## Picking one of the crystals of space group I4/m by its band gap

This section searches 9 crystals of space group I4/m for one with a band gap of 2.965 eV. A deviation of 0.100 eV is allowed. Each candidate is calculated separately with mBJ in VASP. These calculations start from structures that had already been relaxed with PBEsol. The table below shows the known mean atomic mass of each candidate.

| candidate | mean atomic mass (u) |
|---|---|
| Sr2TiPbO6 | 52.6 |
| Mg2HfSnO6 | 44.2 |
| Sr2HfTiO6 | 49.8 |
| Pb5TeS4 | 129.2 |
| Sr2ZrSnO6 | 48.1 |
| Sr2ZrTiO6 | 41.0 |
| Ba2SnPbO6 | 69.7 |
| HfGe2SnO6 | 53.8 |
| HfTiPb2O6 | 73.7 |

Among crystals of space group I4/m, a higher mean atomic mass mostly goes with a smaller band gap. This is known from earlier results. It helps us choose the next candidate.

The first candidate is Sr2ZrSnO6. Its band gap comes out as 5.302 eV. This result is too high. So the next candidate should have a higher mean atomic mass. I chose HfTiPb2O6, with a mean atomic mass of 73.7 u. It gives 2.910 eV. The result lies within the tolerance. This crystal is the answer, found after two runs.